The pressure at which ZnAl2SiO6 (P-3m1) reaches a given band gap

The question here is what pressure brings the band gap of ZnAl2SiO6 (P-3m1) to 0.561 eV, within 0.007 eV. Runs with PBE+D3(BJ) in VASP 6.6.1 are used to find it. Calculations exist at 0, 1.5, 3 and 4.5 GPa. Settings in between were not run.

The first setting tried is 3 GPa, and the result is 0.660 eV. The value is above the target, and a single run does not show the direction to take. A second run at 0 GPa gives 0.562 eV. Since this falls within the tolerance, the search is complete.